Sought is the biaxial strain in the (001) plane at which CdCu2SnO4 (C2/m) has a mean nearest-neighbour distance of 1.9301 Å (within 0.0020 Å). Calculations with PBEsol in VASP are used for this. Only the settings -2, -1, 0, +1 and +2 % can be used for the runs.

A first run at 0 % gives 1.9118 Å.

It is known that stretching a crystal usually moves its atoms apart. With the current value too low, the search was therefore moved to +2 %, which gave 1.9296 Å. With this, the target of 1.9301 Å is met within the tolerance, and the search is ended.